The question is which pressure gives BaHfTi2O7 (Imma) a band gap of 2.593 eV, with a tolerance of 0.005 eV. optB88-vdW calculations in SIESTA 5.4.2 settle it. The crystal structures were relaxed beforehand with r2SCAN. Only the settings 0, 4, 8, 12 and 16 GPa are available for calculation, and no values in between can be run.

First, 16 GPa: the run gives 2.689 eV. The opening run, at the extreme setting, gave a value above the target. That leaves settings on a single side, and 8 GPa came next, with a result of 2.654 eV. Right direction, too small a step. The next run, at 0 GPa, gives 2.595 eV. Since the result is within the tolerance, the search ends.

The following table gathers these runs in the order in which they were made.

| pressure (GPa) | band gap (eV) |
|---|---|
| 16 | 2.689 |
| 8 | 2.654 |
| 0 | 2.595 |